### Which of the crystals that contain tellurium has the wanted density

Candidates are 10 crystals that contain tellurium. Want density at 5.51 g/cm³, within 0.07 g/cm³. PBEsol in VASP 6.6.1, one at a time.

Mean atomic mass for all candidates, known beforehand:

\begin{tabular}{lr}
\hline
candidate & mean atomic mass (u) \\
\hline
HgPbTe2 (P-4m2) & 165.7 \\
ZnBe3Te4 (P-43m) & 75.4 \\
In2Te3 (Imm2) & 122.5 \\
CdCu2PbTeS3 (Cm) & 83.8 \\
Cu2TeS (I-42d) & 71.7 \\
KInTeS (Pmm2) & 78.4 \\
Zn2Cd2Te3S (Pm) & 96.3 \\
Mg2ZnCd3Te2Se4 (Cm) & 85.2 \\
Hg4TeSe2S (P-42m) & 140.0 \\
ZnTe (P6\_3/mmc) & 96.5 \\
\hline
\end{tabular}

Among crystals that contain tellurium, earlier results link a higher mean atomic mass to a higher density in most cases. The choice follows this.

Run 1 is HgPbTe2. Its density comes out at 6.82 g/cm³.

Over target, so lower mean atomic mass next. Candidate In2Te3, mean atomic mass 122.5 u. Result: 5.80 g/cm³.

The value is too high. With a lower mean atomic mass of 96.5 u, ZnTe is next and gives 5.70 g/cm³.

Too high. Next comes Zn2Cd2Te3S, whose mean atomic mass is lower at 96.3 u. Its result is 5.59 g/cm³.

Over target, so lower mean atomic mass next. Candidate Mg2ZnCd3Te2Se4, mean atomic mass 85.2 u. Result: 4.98 g/cm³.

Search stopped. The results so far and the search rule say the wanted crystal should have a mean atomic mass between 85.2 u and 96.3 u. No untried candidate falls in that range. Closest result: Zn2Cd2Te3S, with 5.59 g/cm³.